### Which of the crystals of space group R3 has the required formation energy?

Worked exercise: from a list of 11 crystals of space group R3, identify one with a formation energy of -2.546 eV/atom, give or take 0.060 eV/atom. The calculations use r2SCAN+D3(BJ)-ATM in the unnamed code and are done one by one. The following table lists the volume per atom of the candidates, as found in earlier calculations.

| candidate | volume per atom (Å³) |
|---|---|
| HfZn2SiO6 | 9.90 |
| SrCaTi2O6 | 12.51 |
| LaLuSc2O6 | 12.95 |
| KLiNb2O6 | 12.38 |
| LiTa2AgO6 | 11.45 |
| YAl3O6 | 9.54 |
| KLiTa2O6 | 12.22 |
| Zn2SiSnO6 | 9.74 |
| HfZn2SnO6 | 11.40 |
| KLiTaNbO6 | 12.37 |
| Y3AlO6 | 12.52 |

Among crystals of space group R3, a larger volume per atom has mostly gone with a lower formation energy in earlier results, and this guides which candidate to try. The search opens with Y3AlO6, which gives -3.661 eV/atom. That is too low, so we turn to a crystal with a smaller volume per atom: HfZn2SiO6, whose volume per atom is 9.90 Å³. It gives -2.600 eV/atom. This is the crystal we were looking for, so the search ends here.